Calculations with r2SCAN+D3(BJ)-ATM in the unnamed plane-wave code, made for one candidate at a time, are to find which of 13 films with (010) faces that contain oxygen has an electron affinity of 3.00 eV, within 0.09 eV. For each candidate the mean nearest-neighbour distance is already known from earlier work of this kind and appears in the table that follows.

\begin{tabular}{lrrr}
\hline
candidate & crystal structure & film & mean nearest-neighbour distance (Å) \\
\hline
Ta2O5(010) & Cmmm & 13.0 Å & 1.925 \\
Mg3Cd2O5(010) & Immm & 8.9 Å & 2.146 \\
YNbO4(010) & C2/c & 5.5 Å & 1.907 \\
Sc2TaNbO8(010) & Cmmm & 6.9 Å & 1.959 \\
TaNbO5(010) & P2\_1/m & 5.7 Å & 1.858 \\
Al2SiGeO7(010) & Cm & 7.8 Å & 1.712 \\
TaNO(010) & P2\_1/c & 7.6 Å & 1.958 \\
ScIn2Cu3O6(010) & C2/m & 9.8 Å & 1.889 \\
LaTaO4(010) & P2/c & 17.0 Å & 1.986 \\
Na2LiRh3O6(010) & C2/m & 9.4 Å & 2.053 \\
Ga2O3(010) & Pbcn & 5.0 Å & 1.873 \\
NbGaO4(010) & P2/c & 11.1 Å & 1.886 \\
SiGeO4(010) & P2\_1/c & 10.9 Å & 1.761 \\
\hline
\end{tabular}

Previous results for films with (010) faces that contain oxygen show mean nearest-neighbour distance and electron affinity mostly moving in opposite directions, those with a larger mean nearest-neighbour distance having a smaller electron affinity. This guides the selection.

Na2LiRh3O6(010) is taken first, with a result of 3.45 eV. To bring the value down, a crystal with a larger mean nearest-neighbour distance is needed. Mg3Cd2O5(010), with 2.146 Å, gives 3.00 eV. With this result the search is complete after two runs, and this crystal is the one sought.